This search looks for the biaxial strain in the (0001) plane that gives Zn2CdSeS2 (P3m1) a minimum direct gap of 1.57 eV ± 0.01 eV. The runs are made with HSE06@PBE in GPAW 26.7.0. All calculations start from structures relaxed with PBEsol. Results can be obtained at -2.4, -1.2, 0, +1.2 and +2.4 % only.

The first run is at 0 % and gives 1.63 eV.

The value is above the target. With one point the direction is unknown. A second run at +1.2 % gives 1.66 eV.

By a straight line through the last two results, the target lies at about -2.4 %. The nearest setting available is -2.4 %. There the result is 1.50 eV.

A linear estimate from the last two runs puts the target at about -0.8 %. The closest setting on offer is -1.2 %. It gives 1.58 eV.

This is within the tolerance of the target. The search ends with four runs in total.